The search is for a crystal among 16 crystals that contain silicon whose density is 3.951 g/cm³ within 0.300 g/cm³. Calculations with PET-OMat-S in UPET 0.3.1 are done for one candidate at a time. The known values of mean atomic mass for all candidates are given in the following table.

```
candidate            mean atomic mass (u)
HfW2Si6 (C2/m)                      79.41
Fe6Si3GeSn2 (P-6m2)                 60.78
W2Si (I4/mcm)                      131.92
Zr3Hf5Si8 (C2)                      86.93
Ti2NbMoSi4 (Pmm2)                   49.62
ZrTi2NbSi6Ge2 (C2)                  49.47
NiPdRu6Si4 (Pm)                     73.66
HfTiSi2 (P4/mmm)                    70.63
YOs2ReSi2 (Cmmm)                   118.62
HfV3Si8 (Amm2)                      46.33
Zr3TiSi4Ge4 (C222)                  60.37
CaZrSi2Sn2 (Imm2)                   70.82
HfTaSi2 (P4/mmm)                   103.90
Si3Ge2 (R3m)                        45.90
ScVSi2 (Pmc2_1)                     38.02
SiGe3Pb4C8 (I-4m2)                  73.18
```

Among crystals that contain silicon, mean atomic mass and density mostly rise together according to earlier results. This trend was used to pick the next candidate. A first calculation for Zr3Hf5Si8 yields 8.319 g/cm³. This is too high, so a crystal with a lower mean atomic mass is taken next: ZrTi2NbSi6Ge2, with a mean atomic mass of 49.47 u. It gives 5.316 g/cm³. To bring the result down, ScVSi2 was tried, having a lower mean atomic mass of 38.02 u. It gives 4.102 g/cm³. The result lies within tolerance, so this is the crystal being searched for.